Screening of crystals that contain boron for a given minimum direct gap

The search covers 17 crystals that contain boron. Minimum direct gap is calculated successively with LDA in SIESTA 5.4.2 until a value within 0.10 eV of 3.34 eV is found. All structures had been relaxed beforehand using rVV10. The candidates and their known mean atomic mass:

```json
[
  {"candidate": "AlB2N3 (R32)", "mean atomic mass (u)": 15.10},
  {"candidate": "ScBN2 (Pmma)", "mean atomic mass (u)": 20.95},
  {"candidate": "AlGaBN3 (P-3m1)", "mean atomic mass (u)": 24.92},
  {"candidate": "AlB2N3 (C2/m)", "mean atomic mass (u)": 15.10},
  {"candidate": "GaB3As2N2 (Pmm2)", "mean atomic mass (u)": 35.00},
  {"candidate": "AlB5N6 (P-6m2)", "mean atomic mass (u)": 13.76},
  {"candidate": "AlBN2 (Pmma)", "mean atomic mass (u)": 16.45},
  {"candidate": "AlBN2 (Cm)", "mean atomic mass (u)": 16.45},
  {"candidate": "AlB5N6 (P-62m)", "mean atomic mass (u)": 13.76},
  {"candidate": "AlBP2 (Amm2)", "mean atomic mass (u)": 24.93},
  {"candidate": "AlB5As6 (P-62m)", "mean atomic mass (u)": 44.21},
  {"candidate": "GaB3P2N2 (Pmm2)", "mean atomic mass (u)": 24.01},
  {"candidate": "BN (P6_3/mmc)", "mean atomic mass (u)": 12.41},
  {"candidate": "AlB3N4 (Imm2)", "mean atomic mass (u)": 14.43},
  {"candidate": "AlBAs2 (Amm2)", "mean atomic mass (u)": 46.91},
  {"candidate": "ScBN2 (Cm)", "mean atomic mass (u)": 20.95},
  {"candidate": "AlB5P6 (P-62m)", "mean atomic mass (u)": 22.24}
]
```

The choice of the next candidate follows a trend seen in earlier results for crystals that contain boron: a higher mean atomic mass mostly comes with a smaller minimum direct gap.

For AlBN2 (Cm), the first candidate, the calculation gives 1.17 eV.

The result falls short of the target. The next choice, BN, has a lower mean atomic mass of 12.41 u and gives 3.41 eV.

The crystal sought has been found, after two runs.